This search goes through 13 crystals that contain silicon, calculating the minimum direct gap of each in turn with r2SCAN in VASP 6.6.1, until one reaches 2.431 eV within 0.200 eV.

Earlier calculations give the mean nearest-neighbour distance of each candidate:

| candidate | structure | mean nearest-neighbour distance (Å) |
|---|---|---|
| SiGeSnS6 | Cc | 2.195 |
| Na2ZnSiO4 | C222_1 | 1.834 |
| SiGeSn2O8 | C2/m | 1.857 |
| Si6GeSn | R3m | 2.406 |
| Al2SiO5 | Pnnm | 1.701 |
| Mg2SiSnO6 | Cm | 1.831 |
| Zr3Si3N8 | C2 | 1.798 |
| MgSiN2 | R-3m | 1.981 |
| Zr2SiSnO8 | Pmmm | 1.961 |
| Hf3Si5C8 | P-4 | 1.952 |
| SiO2 | I4/mmm | 1.603 |
| ZnSiP2 | I-42d | 2.280 |
| SiGe4Sn | I-4m2 | 2.480 |

Earlier results for crystals that contain silicon show that those with a larger mean nearest-neighbour distance mostly have a smaller minimum direct gap. This guides the choice. With Zr2SiSnO8 as the starting point, the result is 2.177 eV. Since the result falls short of the target, Hf3Si5C8 follows, with a smaller mean nearest-neighbour distance of 1.952 Å, and yields 0.803 eV. The result for Hf3Si5C8 moved away from the target, against the rule of thumb, so mean nearest-neighbour distance is not all that counts. The search goes on. With the value too low, Al2SiO5 is tried next for its smaller mean nearest-neighbour distance of 1.701 Å. Result: 5.657 eV. Drawing a straight line through the last two points suggests a mean nearest-neighbour distance of roughly 1.868 Å, so SiGeSn2O8 (1.857 Å) is next. It gives 2.266 eV. The search ends here, after four runs: this crystal meets the target, 2.431 eV.